## Screening crystals that contain nickel for a chosen longitudinal speed of sound

Calculations with PET-OMat-S in UPET 0.3.1 were run on 13 crystals that contain nickel, one at a time, to find one whose longitudinal speed of sound reached 5.750 km/s within 0.090 km/s.

The table below records the mean nearest-neighbour distance of the candidates, taken from earlier calculations.

```json
[
  {"candidate": "HfNi2SnO6 (R3)", "mean nearest-neighbour distance (Å)": 2.05},
  {"candidate": "Al3Ni3CuPt (P4mm)", "mean nearest-neighbour distance (Å)": 2.50},
  {"candidate": "AlNi4Ge3 (Im-3m)", "mean nearest-neighbour distance (Å)": 2.54},
  {"candidate": "NbNi6Mo (P2_1/m)", "mean nearest-neighbour distance (Å)": 2.50},
  {"candidate": "LiY2MgNi (Cmmm)", "mean nearest-neighbour distance (Å)": 2.79},
  {"candidate": "MnInNiCu (P4/mmm)", "mean nearest-neighbour distance (Å)": 2.64},
  {"candidate": "Ni2AsP (P-6m2)", "mean nearest-neighbour distance (Å)": 2.37},
  {"candidate": "NiIr5 (P-6m2)", "mean nearest-neighbour distance (Å)": 2.66},
  {"candidate": "Ni4Pt3 (C2/m)", "mean nearest-neighbour distance (Å)": 2.53},
  {"candidate": "Al6NiRh2Ru3 (Cmmm)", "mean nearest-neighbour distance (Å)": 2.57},
  {"candidate": "Mn2NiPdSb2 (R3m)", "mean nearest-neighbour distance (Å)": 2.58},
  {"candidate": "Cr3NiC4 (Pmmm)", "mean nearest-neighbour distance (Å)": 2.03},
  {"candidate": "NiPd2Pt2 (Cm)", "mean nearest-neighbour distance (Å)": 2.71}
]
```

Among crystals that contain nickel, a larger mean nearest-neighbour distance had mostly gone with a lower longitudinal speed of sound in earlier results. The search was steered by this. The first crystal calculated was Al6NiRh2Ru3, with a result of 6.491 km/s. Result too high. Moved to a larger mean nearest-neighbour distance with NiPd2Pt2 (2.71 Å): 4.214 km/s. From a straight line through the last two points, the target lay at a mean nearest-neighbour distance of about 2.62 Å. MnInNiCu, at 2.64 Å, was the closest match left, and it gave 4.285 km/s. To bring the value up toward the target, a smaller mean nearest-neighbour distance was tried: Mn2NiPdSb2, at 2.58 Å, which gave 4.568 km/s. The search ended without a match. The results so far and the rule guiding the search indicated that the wanted crystal should have a mean nearest-neighbour distance between 2.57 Å and 2.58 Å, but none of the untried candidates fell in that range. The closest result was that of Al6NiRh2Ru3, at 6.491 km/s.